Which of 9 crystals of space group I4/mcm that contain tellurium has a formation energy of 0.108 eV/atom, within 0.020 eV/atom? We calculate the formation energy of one candidate at a time with r2SCAN in GPAW 26.7.0.

Earlier work has calculated the mean nearest-neighbour distance for all candidates. The table lists them.

```
candidate  mean nearest-neighbour distance (Å)
AlGaTe2                                   2.82
LiGaTe2                                   2.82
GaHgTe2                                   2.84
AlTlTe2                                   2.84
NaInTe2                                   3.00
GaInTe2                                   2.83
GaCuTe2                                   2.79
InTlTe2                                   3.03
GaTlTe2                                   2.85
```

Among crystals of space group I4/mcm that contain tellurium, a larger mean nearest-neighbour distance mostly goes with a lower formation energy, according to earlier results. The search uses this to pick its next candidate.

1. First up is GaInTe2, yielding −0.364 eV/atom.
2. Since the value lies below the target, we choose GaCuTe2 for its smaller mean nearest-neighbour distance, 2.79 Å. Its result is 0.116 eV/atom.

With that, the search finds its crystal and ends.